Among 8 crystals of space group Imm2, the search looks for one whose density of states near the Fermi level comes to 0.133 states/eV per atom, give or take 0.020 states/eV per atom, calculating candidates one by one with SCAN in VASP.

The table below lists the mean atomic mass of each candidate, which is already known.

```
candidate    mean atomic mass (u)
TiTaN2                      64.21
TaNbN2                      75.47
TaMoN2                      76.23
Ge5SnPb4                   131.07
Ge9Sn                       77.24
TiVP2                       40.19
Hf2CoNi2Si4                 71.74
Si3GeSn2                    65.72
```

For crystals of space group Imm2, previous calculations show that those with a higher mean atomic mass usually have a lower density of states near the Fermi level, and the search makes use of this trend.

For TiTaN2, the first crystal tried, the result is 0.645 states/eV per atom. The value lies above the target. A higher mean atomic mass is needed, and Ge5SnPb4, with 131.07 u, gives 0.145 states/eV per atom. Ge5SnPb4 meets the target with 0.145 states/eV per atom, after two runs.